Calculations with GPAW 26.7.0 at the PBEsol level are employed to determine the share of Se replaced by S at which the lattice parameter a of Ga2TeSe (single layer) equals 3.8814 Å within 0.0040 Å. In practice this question can only be addressed at 0, 33.3, 66.7 and 100 %, since these are the only settings at which runs are possible.

The search begins at 100 %, where the result is 3.8288 Å. A value that is too low at the very end of the range leaves only the settings on one side to be tried, and the search accordingly moved to 66.7 %, where the result was 3.8541 Å. On a linear estimate the target lies at about 31 %, and at 33.3 %, the nearest setting available, one obtains 3.8803 Å. This lies within the tolerance, and the search ended there.